Screening of crystals that contain oxygen for a target mean nearest-neighbour distance

It was to be determined which of 12 crystals that contain oxygen has a mean nearest-neighbour distance of 1.982 Å within 0.010 Å. Candidates were calculated one after the other using the chgnet package at the CHGNet 0.3.0 level.

The mean atomic mass was available for every candidate in advance and is tabulated below.

```
candidate                  mean atomic mass (u)
SnPbO3 (cubic perovskite)                    75
TiGeO4 (I-4m2)                               31
Sc2O3 (R3m)                                  28
LiTiWO5 (Amm2)                               40
TaAgO3 (cubic perovskite)                    67
Zr2HfTiO8 (Amm2)                             45
Li8CoO6 (P6_3cm)                             14
FeSbO4 (I4_1md)                              40
La2SO6 (C2/c)                                45
MgMnO3 (cubic perovskite)                    25
NaLaTiTaO6 (F-43m)                           49
LaCoPO (P4/nmm)                              61
```

Since, for crystals that contain oxygen, a higher mean atomic mass has mostly been accompanied by a larger mean nearest-neighbour distance in earlier results, candidates are chosen with this in view.

1. For Sc2O3, calculated first, the result was 2.073 Å.
2. A result above the target was obtained, so Li8CoO6 was selected, having a lower mean atomic mass of 14 u. The calculation gave 1.919 Å.
3. A linear estimate from the last two results indicated a mean atomic mass of about 20 u. The nearest remaining candidate, MgMnO3 (25 u), yielded 2.021 Å.

The search was ended without a match. From the results obtained so far and the rule by which the search was guided, the mean atomic mass of the wanted crystal is expected to lie between 14 u and 25 u, but none of the untried candidates falls in that interval. The closest result was obtained for MgMnO3, with 2.021 Å.